For MgTe (wurtzite), the biaxial strain in the (0001) plane is varied until the density reaches 3.62 g/cm³ within 0.01 g/cm³, with each run calculated by PBE in Quantum ESPRESSO. At settings other than -1, -0.5, 0, +0.5 and +1 %, no runs could be done.

At −1 %, the first calculation gives 3.70 g/cm³. Up to this point the value was too high. It is known that stretching a crystal usually lowers its density, so the search moved to −0.5 % and obtained 3.68 g/cm³. The last two runs give a linear estimate of about +1.00 %. The nearest setting to this is +1 %, where the result is 3.62 g/cm³. This meets the target within the tolerance, which ended the search.